# Finding the right biaxial strain in the (110) plane for a target mean nearest-neighbour distance in Si (diamond)

At which biaxial strain in the (110) plane does the mean nearest-neighbour distance of Si (diamond) come to 2.3396 Å, within 0.0010 Å? I tried to answer this with spline MEAM calculations in LAMMPS 22 Jul 2025. I could only run the calculations at -1.6, -0.8, 0, +0.8 and +1.6 %, so the answer has to come from those settings.

At 0 %, the result is 2.3518 Å.

So far the value was too high. It is well established that stretching a crystal usually moves its atoms apart, so the next setting to try was -1.6 %, and it gave 2.3272 Å.

Fitting a straight line to the last two runs points to about -0.79 %. The nearest setting, -0.8 %, gives 2.3394 Å.

That is close enough to the target of 2.3396 Å, so the search ends after three runs.